The question for MgGeO3 (Cmcm) is at which biaxial strain in the (010) plane its strain normal to the plane reaches 0.55 %, within 0.10 %. We answer it with rigid-ion Morse calculations in LAMMPS. The choice is restricted to the settings we can actually run, which are -2, -1, +1 and +2 %.

First up is −2 %, giving 1.04 %. So far the result is too high. We know that a crystal that is stretched in a plane usually gets thinner across it, so that points to −1 % as the next setting. It gives 0.51 %. That is inside the tolerance, so the search stops here after two runs. For the record, an interpolation between runs puts exactly 0.55 % at about −1.08 %.